This search covers 11 crystals that contain cadmium. The target mean nearest-neighbour distance is 2.472 Å, within 0.020 Å. Candidates are calculated one after the other with PBE+D3 in CP2K.

Each candidate's mean atomic mass is already available:

```
candidate                  mean atomic mass (u)
Zn5CdS6 (P3m1)                            52.64
Cd4Hg2Se5S (P3m1)                        106.48
Zn2CdSe3 (P3m1)                           80.01
CdTe (P6_222)                            120.00
CdHgBiF (P-6m2)                          135.24
CdSnAsP (R3m)                             84.25
Cd2Hg2SeS3 (P3m1)                        100.14
Ba3Mg2CdB3O9F3 (R3)                       38.40
Cd3HgTe4 (P-43m)                         131.03
CdCu2SnS4 (I-42m)                         60.81
CsCdF3 (cubic perovskite)                 60.46
```

Earlier data on crystals that contain cadmium: mean atomic mass and mean nearest-neighbour distance mostly rise together. So a higher mean atomic mass points to a larger mean nearest-neighbour distance. This guides the selection.

1. First candidate: CdHgBiF. Its mean nearest-neighbour distance comes out at 2.794 Å.
2. This is too high. The next choice is Cd2Hg2SeS3, whose mean atomic mass is lower, at 100.14 u. It gives 2.571 Å.
3. A straight line through the last two results puts the target at a mean atomic mass of about 84.56 u. Of the candidates left, CdSnAsP comes nearest with 84.25 u, and it gives 2.589 Å.
4. This step went away from the target, although the rule of thumb said otherwise. So the mean atomic mass does not explain everything. CdSnAsP is set aside, and the search continues. Next is Zn2CdSe3, whose mean atomic mass of 80.01 u is lower. Its result is 2.486 Å.

The result is within the tolerance. This crystal is the answer. The search took four runs.